This section looks for a crystal among 13 crystals of space group P-6m2 that contain nitrogen whose density is 9.29 g/cm³, within 0.20 g/cm³. Candidates are calculated one after another with PET-OMat-S in UPET.

For each candidate, the table gives the mean atomic mass, which is known beforehand.

```json
[
  {"candidate": "Ti3CrN4", "mean atomic mass (u)": 31.45},
  {"candidate": "HfTi3AlN3", "mean atomic mass (u)": 48.89},
  {"candidate": "HfMo2N3", "mean atomic mass (u)": 68.74},
  {"candidate": "ZnSnN2", "mean atomic mass (u)": 53.03},
  {"candidate": "Ta4NbN5", "mean atomic mass (u)": 88.67},
  {"candidate": "V5W2N7", "mean atomic mass (u)": 51.46},
  {"candidate": "Al3InN4", "mean atomic mass (u)": 31.47},
  {"candidate": "Ti2Ta2VN5", "mean atomic mass (u)": 57.86},
  {"candidate": "Zr2HfN3", "mean atomic mass (u)": 67.16},
  {"candidate": "TaMo2N3", "mean atomic mass (u)": 69.15},
  {"candidate": "ScV2IN2", "mean atomic mass (u)": 50.29},
  {"candidate": "InAlN2", "mean atomic mass (u)": 42.45},
  {"candidate": "Ti4MoN5", "mean atomic mass (u)": 35.75}
]
```

Within crystals of space group P-6m2 that contain nitrogen, earlier results point to a higher density for those with a higher mean atomic mass, in most cases. This serves as a guide in the search.

Starting with HfTi3AlN3, the calculation gives 6.72 g/cm³. Since the value is below the target, a candidate with a higher mean atomic mass is chosen: Zr2HfN3, at 67.16 u. Its result is 9.29 g/cm³. Here the search is complete. This is the crystal that matches 9.29 g/cm³.